Exercise: at which pressure does the density of ScAs (rock salt) reach 4.859 g/cm³, within 0.020 g/cm³? We answer this with calculations using r2SCAN in the unnamed plane-wave code. Calculations are available only at 0, 2, 4 and 8 GPa.

First, a run at 2 GPa. This gives 4.954 g/cm³. The value so far is too high. We know that pressure raises the density. So the next setting is 0 GPa, on the side this points to. It gives 4.852 g/cm³. That is within the tolerance, and no further run is needed.